# Finding the pressure that sets the shortest interatomic distance of NaCl (rock salt)

For NaCl (rock salt), the pressure is varied until the shortest interatomic distance lies within 0.020 Å of 2.747 Å. The shortest interatomic distance at each setting is calculated with PBEsol in the unnamed code. Runs are available only at -2, -1, 0, 3, 7, 15, 30, 50, 75 and 100 GPa.

The search starts at -2 GPa, where the value is 2.893 Å. The last result is too high. Given that pressure usually brings the atoms closer together, the search continues with 3 GPa. The result there is 2.715 Å. The target falls between -2 GPa and 3 GPa. A run at 0 GPa gives 2.801 Å. Between the adjacent settings 0 GPa and 3 GPa the result crosses 2.747 Å, yet neither run is within the tolerance. Of the two, 3 GPa is closer, giving 2.715 Å. A linear estimate puts the crossing at about 1.9 GPa.